The task is to find which of 13 sheets that contain tin has an effective hole mass of 1.842 mₑ, within 0.060 mₑ. The effective hole mass is calculated one candidate at a time with PBE+D3(BJ) in VASP. We already have the minimum direct gap of each candidate from previous calculations. They are:

```
candidate           form  minimum direct gap (eV)
Sn3PbO4     single layer                      2.8
BaSnF4          2 layers                      3.4
ZrSnSe3S        2 layers                      0.9
GeSn3Se4S4  single layer                      0.6
HgSnSe2         4 layers                      0.8
GeSn2Se4S2  single layer                      0.4
HfSn2Se6    single layer                      0.8
Sn5Se7S3        2 layers                      0.7
PtSnSe3S        2 layers                      1.0
GeSn3Se7S       2 layers                      0.4
GeSn3Se8    single layer                      0.5
SnIBr       single layer                      2.7
ZnSn7O8         2 layers                      1.4
```

A helpful pattern from earlier work on sheets that contain tin is that those with a larger minimum direct gap mostly have a larger effective hole mass. We can use that to decide which candidate to try. Starting with Sn3PbO4, the calculated effective hole mass is 4.393 mₑ. This is more than the target, which points toward a smaller minimum direct gap. GeSn3Se4S4, with 0.6 eV, gives 0.358 mₑ. A straight line through the last two results puts the target at a minimum direct gap of about 1.4 eV. Of the crystals left, ZnSn7O8 comes nearest (1.4 eV), and it gives 1.860 mₑ. This crystal is the answer, since its result is within the tolerance of the target.